At which strain along [1-100] under uniaxial stress does the minimum direct gap of Pb2SeS (R-3m) reach 1.135 eV, within 0.005 eV? Calculations with GLLB-SC in GPAW 26.7.0 answer this. Relaxation of the crystal structures had been done with PBE before the present calculations. Calculations can be done at -1.5, -1, -0.5 and 0 % and at no other setting.

A first calculation at 0 % yields 1.164 eV. A value that is too high at the outermost setting leaves a single direction open. The search therefore continues with -1 % and obtains 1.103 eV.

A linear estimate from the last two runs puts the target at about -0.48 %. The nearest available setting, -0.5 %, gives 1.137 eV. This is within the tolerance, and the search ends.

All runs described in this section are collected in the following table in the order they were carried out.

| strain (%) | minimum direct gap (eV) |
|---|---|
| 0 | 1.164 |
| -1 | 1.103 |
| -0.5 | 1.137 |